Determination of the share of Sb replaced by P at which Al3Ga2Sb3As2 (Cm) attains a target density

The share of Sb replaced by P at which the density of Al3Ga2Sb3As2 (Cm) reaches 4.40 g/cm³, within 0.05 g/cm³, was sought by calculations at the PET-OMAD-S level with UPET. The accessible settings are restricted to 0, 33.3, 66.7 and 100 %, and no runs are possible at any other value.

Initially, 100 % was used, and 3.61 g/cm³ was obtained.

A value below the target was obtained in the first run, which used a setting at one end of the range. The search is therefore continued on the one remaining side, with 33.3 %. The result is 4.37 g/cm³. The target of 4.40 g/cm³ is thus met within the tolerance, and the search is ended after two runs.